### A wanted defect formation energy within a set of point defects in crystals that contain aluminium

Here we search 13 point defects in crystals that contain aluminium for a defect formation energy of 7.7 eV within 0.4 eV. We run r2SCAN+D4 calculations in the unnamed plane-wave code, one candidate after the other.

The table below lists the outward shift of the neighbours of each candidate, taken from earlier calculations.

<table>
<tr><th>candidate</th><th>crystal structure</th><th>defect</th><th>mean outward shift of neighbours (Å)</th></tr>
<tr><td>Al2In2BiP3</td><td>Pm</td><td>Bi-on-In antisite (next to 1 Bi and 3 P), cell of 32 atoms</td><td>0.19</td></tr>
<tr><td>Al2GaAs2P</td><td>P3m1</td><td>P-on-Ga antisite, cell of 24 atoms</td><td>0.06</td></tr>
<tr><td>Al2S3</td><td>R-3c</td><td>Al vacancy, cell of 39 atoms</td><td>0.06</td></tr>
<tr><td>AlGaO3</td><td>R3c</td><td>Ga-on-Al antisite, cell of 40 atoms</td><td>0.05</td></tr>
<tr><td>AlGaIn2O6</td><td>P-6m2</td><td>Ga-on-In antisite, cell of 30 atoms</td><td>-0.13</td></tr>
<tr><td>AlGa6P4N3</td><td>R3m</td><td>N-on-P antisite (site 2 of 4), cell of 56 atoms</td><td>-0.27</td></tr>
<tr><td>AlGa3In2N6</td><td>P3m1</td><td>Ga vacancy (site 1 of 3), cell of 35 atoms</td><td>0.24</td></tr>
<tr><td>AlGa3P2N2</td><td>P3m1</td><td>Al-on-Ga antisite (site 1 of 3), +2.4% biaxial strain in the (0001) plane, cell of 32 atoms</td><td>-0.06</td></tr>
<tr><td>Al2SbP</td><td>R3m</td><td>P-on-Al antisite (next to 3 P and 1 Sb), cell of 28 atoms</td><td>0.07</td></tr>
<tr><td>Al4PN3</td><td>P-43m</td><td>N-on-P antisite, cell of 64 atoms</td><td>-0.27</td></tr>
<tr><td>AlCuAg</td><td>Imm2</td><td>Al-on-Cu antisite, cell of 27 atoms</td><td>0.02</td></tr>
<tr><td>Cs3AlF6</td><td>Fm-3m</td><td>Al vacancy, cell of 39 atoms</td><td>0.39</td></tr>
<tr><td>Al3GaP4</td><td>P-43m</td><td>P vacancy, cell of 31 atoms</td><td>-0.18</td></tr>
</table>

Earlier results for point defects in crystals that contain aluminium suggest a trend: a larger outward shift of the neighbours usually comes with a higher defect formation energy. The choice of candidates follows this trend. The first candidate is the Al-on-Cu antisite in AlCuAg, and its defect formation energy comes out as 0.5 eV. We fell short, so next comes the Ga vacancy in AlGa3In2N6, whose outward shift of the neighbours of 0.24 Å is larger. Its result is 7.7 eV. This crystal meets the target of 7.7 eV within the tolerance, so it is the one we were looking for. The search took two runs.